## ZnSnS2 (P-6m2): matching a target lattice parameter c by varying the pressure

The task was to set the pressure so that ZnSnS2 (P-6m2) had a lattice parameter c of 16.482 Å, within 0.030 Å. Calculations with optB88-vdW in SIESTA answered it. The available settings were 0, 0.5, 1 and 1.5 GPa. No others could be used.

We started at 1.5 GPa. The result was 16.321 Å. The current value was too low. The next step followed from the fact that pressure usually shortens the lattice parameters. We chose 1 GPa. It gave 16.492 Å. That fell within the tolerance. No further run was needed. An interpolation between the runs placed exactly 16.482 Å at about 1.029 GPa.